Task: among 8 crystals that contain carbon, locate one whose minimum direct gap lies within 0.20 eV of 5.59 eV. Each candidate gets its own G0W0@LDA calculation in ABINIT 10.8.3. Before these calculations, another method, r2SCAN, relaxes the crystal structures.

We already have the mean atomic mass of each candidate, listed here:

| candidate | structure | mean atomic mass (u) |
|---|---|---|
| SiC | zinc blende | 20.0 |
| GeC | zinc blende | 42.3 |
| TiC | zinc blende | 29.9 |
| SiC | wurtzite | 20.0 |
| K2PtC2 | P-3m1 | 59.5 |
| SnC | zinc blende | 65.4 |
| CuBC4N4 | P-43m | 17.8 |
| Cs2PtC2 | P-3m1 | 97.0 |

Among crystals that contain carbon, a higher mean atomic mass mostly goes with a smaller minimum direct gap, according to earlier results. The search uses this to pick candidates.

We begin the search at SnC, which yields 1.38 eV. We need a higher value and turn to SiC (zinc blende), with a lower mean atomic mass of 20.0 u. It returns 5.72 eV. The result meets the target of 5.59 eV, so this crystal is the answer.